The question is which of 10 films that contain silicon has an ionisation energy of 4.892 eV, to within 0.200 eV. To answer it, we calculate the ionisation energy candidate by candidate, using r2SCAN in the unnamed code. Each candidate's band gap is known from earlier calculations, as shown in this table:

| candidate | crystal structure | film | band gap (eV) |
|---|---|---|---|
| K2SiF6(110) | Fm-3m | 5.7 Å | 7.91 |
| Si2GeSnC2(100) | I-4m2 | 3.5 Å | 0.48 |
| Si3Sn(100) | C2/m | 9.9 Å, H-capped | 1.19 |
| CdAg2SiS4(100) | I-42m | 5.5 Å | 2.78 |
| HfSiO4(010) | Cmmm | 6.5 Å | 2.66 |
| MgSiN2(11-20) | P3m1 | 6.2 Å | 2.31 |
| SiGeSnN4(010) | P2_1/m | 7.9 Å | 0.47 |
| SiGe5(010) | Imm2 | 18.1 Å, H-capped | 0.89 |
| Cs2SiF6(110) | Fm-3m | 12.5 Å | 7.45 |
| Sr2HfSiO6(110) | Fm-3m | 8.2 Å | 1.62 |

We can use a trend seen in earlier results for films that contain silicon. Those with a larger band gap mostly have a higher ionisation energy, which tells us where to look.

We begin with Sr2HfSiO6(110), and the result is 5.325 eV. We are above the target, which points to a smaller band gap. The next candidate is SiGe5(010), with a band gap of 0.89 eV, and it gives 4.413 eV. A straight line through the last two results puts the target at a band gap of about 1.27 eV. Of the crystals left, Si3Sn(100) comes nearest, with 1.19 eV, and it gives 4.823 eV. This is the one we were after, with the target of 4.892 eV met, and the search ends after three runs.